# Target strain normal to the plane for FeNi6Pt (Fm-3m): search over biaxial strain in the (111) plane

For FeNi6Pt (Fm-3m), the biaxial strain in the (111) plane is varied until the strain normal to the plane comes to 0.7 % within 0.1 %. Runs use MACE 0.3.16 with MACE-MPA-0. The available settings are -2, -1, +1 and +2 %. Runs at other settings are not possible.

At +2 %, the first calculation gives -1.3 %. The value is too low, and a crystal that is stretched in a plane usually gets thinner across it. The next setting is therefore +1 %, with a result of -0.6 %.

The last two runs give a linear estimate of about -0.9 %, so the next run is at -1 %, the nearest available setting. It gives 0.7 %. With this result inside the tolerance, the search for 0.7 % is complete.